Pressure required for a given change in volume per atom in Ag3Au7Sn2Bi3 (P3m1)

At which pressure does the change in volume per atom of Ag3Au7Sn2Bi3 (P3m1) reach -3.72 %, within 0.20 %? This is determined by calculations with PBE in GPAW. The available settings are limited to 1.5, 3, 4.5 and 6 GPa.

A first run at 1.5 GPa gives -1.99 %.

Since the first run, at the outermost setting, came out too high, the search is confined to the settings on one side of it. The next run, at 4.5 GPa, gave -5.30 %.

By a straight line through the two latest results, the target lies at about 3.1 GPa. The run at 3 GPa, nearest to it, gives -3.74 %.

The value is within the tolerance, and the search was stopped here, after three runs.

The runs are summarised in the following table, in order of execution.

```
pressure (GPa)	change in volume (%)
1.5	-1.99
4.5	-5.30
3	-3.74
```